Finding a target effective electron mass within crystals of space group P4/mmm

Among 11 crystals of space group P4/mmm, I search for an effective electron mass of 0.28 mₑ within 0.01 mₑ, using PBE in ABINIT for one candidate after another. The minimum direct gap of each candidate is known from earlier calculations and is listed below.

| candidate | minimum direct gap (eV) |
|---|---|
| Ag2ClF | 2.167 |
| Ba2TiPbO6 | 1.012 |
| Li6Se2ICl | 3.540 |
| Ba2SrZr3O9 | 3.453 |
| LiCuCl2 | 1.728 |
| Ba2ZrSnO6 | 2.178 |
| Sr3Ti2SnO9 | 2.288 |
| K2IBr | 3.344 |
| Cs2IBr | 3.743 |
| SrSn2PbO6 | 1.867 |
| BaCaSn2O6 | 1.488 |

Earlier results for crystals of space group P4/mmm show that those with a larger minimum direct gap mostly have a larger effective electron mass. I used this to choose among the candidates.

Starting with Sr3Ti2SnO9, I obtain an effective electron mass of 0.65 mₑ. The result is too high. I move to a smaller minimum direct gap and try Ba2TiPbO6 (1.012 eV), which gives 0.29 mₑ. This is the crystal I was looking for.